## Search over strain along [0001] under uniaxial stress for a target mean nearest-neighbour distance in HgGeSb2 (R3m)

Task for HgGeSb2 (R3m): tune the strain along [0001] under uniaxial stress until the mean nearest-neighbour distance hits 2.682 Å, within 0.001 Å. All runs use PBEsol in the unnamed code. The only settings we can calculate are -0.8, 0, +0.8 and +1.6 %.

First run at 0 %: 2.685 Å. We know that stretching a crystal usually moves its atoms apart. With the value too high, the next setting is −0.8 %, and it returns 2.682 Å. This meets the target of 2.682 Å, so no further runs are needed.